Search over strain along [0001] under uniaxial stress for a target density in LaTa3Pb3O12 (R3m)

For LaTa3Pb3O12 (R3m), the goal is a density of 9.89 g/cm³ within 0.01 g/cm³, and the strain along [0001] under uniaxial stress that gives it is sought through PBEsol calculations in GPAW 26.7.0. Only the settings -1, 0, +1 and +2 % were available for the runs.

A first run is made at 0 % and gives 9.94 g/cm³. It is known that stretching a crystal usually lowers its density. With the current value too high, this points to +2 %, and the result there is 9.85 g/cm³. Drawing a straight line through the last two results puts the target at about +1.1 %. Of the available settings, +1 % is nearest, and it gives 9.89 g/cm³. Here the target of 9.89 g/cm³ is met within the tolerance, after three runs in total.